At which strain along [100] under uniaxial stress does Ba3Ti2SnO9 (Cmmm) reach a mean nearest-neighbour distance of 2.1828 Å, within 0.0004 Å? We answer that by running SevenNet-0 calculations in SevenNet 0.13.0. The runs are limited to -2.4, -1.2, 0, +1.2 and +2.4 %, with nothing in between.

At 0 %, the result is 2.1796 Å. So far the result is too low. The physics helps here: stretching a crystal usually moves its atoms apart. Following that, we pick +1.2 %, which comes out at 2.1820 Å. We're getting closer, but we need to go further. At +2.4 % we get 2.1841 Å. We end up between +1.2 % and +2.4 %, two adjacent settings whose results straddle 2.1828 Å. Neither is close enough. If we pick the nearer, that's +1.2 % at 2.1820 Å, and a straight line between the two results crosses the target at around +1.7 %.